Among 12 crystals that contain potassium, a crystal with a bulk modulus of 28.1 GPa ± 2.0 GPa is sought. Candidates are calculated one after another using CP2K 2026.2 at the LDA level. The table below lists the mean nearest-neighbour distance of the candidates, as determined in earlier calculations.

```
candidate     structure  mean nearest-neighbour distance (Å)
RbKAlAgF6         F-43m                                2.077
KTlBr2            P-3m1                                3.212
CsKTe      half-Heusler                                3.637
KYMgN2            P-4m2                                2.377
KSbO3               R-3                                2.117
RbKTe      half-Heusler                                3.528
K2Te       antifluorite                                3.447
CsKSe      half-Heusler                                3.419
RbKSn2O3           R-3m                                2.290
KScTe2             R-3m                                3.022
CsKS       half-Heusler                                3.296
KInSe2           I4/mcm                                2.795
```

Earlier results for crystals that contain potassium show that those with a larger mean nearest-neighbour distance mostly have a lower bulk modulus. This is used to guide the choice of candidates. A first calculation for KYMgN2 gave a bulk modulus of 44.5 GPa. Since the value was above the target, KInSe2 was tried next, with a larger mean nearest-neighbour distance of 2.795 Å. The result was 28.4 GPa. This is within the tolerance of the target, so this crystal is the one sought, and the search was ended after two runs.